The question is at which strain along [001] under uniaxial stress the effective electron mass of ZrHfO4 (P-4m2) reaches 0.878 mₑ, within 0.005 mₑ. Calculations with PBEsol in CP2K 2026.2 answer it. No runs can be made at settings other than 0, +1, +2 and +3 %.

At 0 %, the first run gives 0.820 mₑ. Step one took the extreme setting. The value came out too low. This leaves settings on a single side. +2 % is chosen next. The result is 0.879 mₑ.

This value is within the tolerance around the target of 0.878 mₑ. The search is complete after two runs. Interpolating between the runs gives about +1.97 % for exactly 0.878 mₑ.